Matching a required in-plane Young's modulus within a set of sheets that contain tantalum

This record covers a search among 9 sheets that contain tantalum for an in-plane Young's modulus of 94.9 N/m within 2.0 N/m. The in-plane Young's modulus of each candidate was calculated individually, using PBE in the unnamed code. Earlier calculations had given the following values of mean nearest-neighbour distance for the candidates.

```
candidate,mean nearest-neighbour distance (Å)
TaS2,2.4825
HfTaSe4,2.6297
TaSeS,2.5241
ZrHfTa2Se8,2.6309
TaNbW2S8,2.4340
TaWS4,2.4361
Ta3Se2S4,2.5074
TaFeSe4,2.4560
ZrTaSe4,2.6317
```

Among sheets that contain tantalum, earlier data showed mean nearest-neighbour distance and in-plane Young's modulus mostly moving in opposite directions: a larger mean nearest-neighbour distance usually meant a lower in-plane Young's modulus. Candidates were picked accordingly.

1. Run one was done for TaWS4 and gave 119.8 N/m.
2. To bring the value down, a larger mean nearest-neighbour distance was needed. TaSeS, at 2.5241 Å, was calculated and returned 95.3 N/m.

The result met the target of 94.9 N/m within the tolerance, so this was the crystal being sought.